# Which share of Br replaced by Cl gives LaBr3 (P6_3/m) the wanted formation energy

Calculations with PET-MAD-S 1.6+D3(BJ) in UPET determine at which share of Br replaced by Cl the formation energy of LaBr3 (P6_3/m) reaches -2.52 eV/atom, to within 0.02 eV/atom. Calculations are available only at 0, 16.7, 66.7, 83.3 and 100 %.

Run one, at 66.7 %: -2.76 eV/atom. The value lies below the target. With one point the direction is unknown, so a second run follows at 83.3 %, giving -2.82 eV/atom. A straight line through the two latest results meets the target near 0 %, so the next run uses 0 % and gives -2.53 eV/atom. This is within the tolerance, so the search ends.

The complete list of runs, in the sequence they were carried out, is given here.

```
share replaced (%)  formation energy (eV/atom)
66.7                                     -2.76
83.3                                     -2.82
0                                        -2.53
```